We search 13 crystals that contain indium for a shear modulus of 29.5 GPa, within 3.0 GPa. Each candidate is calculated in turn with PET-MAD-S 1.6 in UPET 0.3.1. For each candidate, the mean nearest-neighbour distance from earlier calculations is shown in the table.

| candidate | mean nearest-neighbour distance (Å) |
|---|---|
| ScIn3N4 (Pm-3m) | 2.3066 |
| AlIn5SbAs3P2 (Cm) | 2.5641 |
| AlGaIn2O6 (R3) | 1.9746 |
| Al2In4Sb3As3 (Cm) | 2.6123 |
| InB2Sb2As (I-4m2) | 2.3526 |
| Al5Ga2InSb2As6 (Pm) | 2.4934 |
| GaInAu2S6 (P1) | 2.3703 |
| KIn2TlC2 (P-6m2) | 2.5696 |
| In6PN5 (P3m1) | 2.1882 |
| InCuAgSn (Pm) | 2.7170 |
| ScGa4In3N8 (P1) | 1.9982 |
| Na2InBr2Cl (P3m1) | 2.9710 |
| Ga2InP3 (P3m1) | 2.3865 |

For crystals that contain indium, a larger mean nearest-neighbour distance mostly goes with a lower shear modulus. The choice of candidate follows this.

A first calculation on Al2In4Sb3As3 gives 24.9 GPa. This is too low. A crystal with a smaller mean nearest-neighbour distance is next: KIn2TlC2, with 2.5696 Å. It gives 26.4 GPa. The value is below the target, so we pick a smaller mean nearest-neighbour distance. AlIn5SbAs3P2 has 2.5641 Å and gives 28.0 GPa. This meets the target of 29.5 GPa. The search ends here.